The ionisation energy across films with (101) faces: locating a target value

For 10 films with (101) faces, the ionisation energy is computed candidate by candidate with LDA in GPAW until one reaches 4.541 eV within 0.100 eV.

For each candidate, the band gap is available from earlier calculations and is given in the table below.

```
candidate	crystal structure	film	band gap (eV)
InTlTe2(101)	I4/mcm	8.1 Å	0.69
TiBrCl(101)	P4/nmm	10.8 Å	0.27
Ge3Se2O4(101)	–	7 Å, Se at the surface	0.63
Ge3S2O4(101)	–	7 Å, S at the surface	1.04
YClO(101)	P4/nmm	6.6 Å	4.31
TlSe(101)	I4/mcm	10.3 Å	0.51
C(101)	I4/mmm	4.3 Å, H-capped	2.70
GeO2(101)	–	7 Å, O at the surface	1.13
InTlSe2(101)	I4/mcm	7.6 Å	1.12
SiO2(101)	P4_12_12	8.0 Å	5.41
```

Previous results for films with (101) faces establish a tendency for the ionisation energy to be higher where the band gap is larger. The search makes use of this.

The first candidate, Ge3S2O4(101), gives an ionisation energy of 6.404 eV.

This is above the target, so the next candidate has a smaller band gap: TlSe(101), with a band gap of 0.51 eV. It gives 5.164 eV.

The next candidate, TiBrCl(101), has a smaller band gap of 0.27 eV, chosen because the last result was too high. Its result is 4.316 eV.

Over three runs, the search yields no match. A band gap between 0.27 eV and 0.51 eV is indicated for the sought crystal by the data obtained and by the search rule. Among the untried candidates, none lies within these bounds. TiBrCl(101) gives the closest result, 4.316 eV.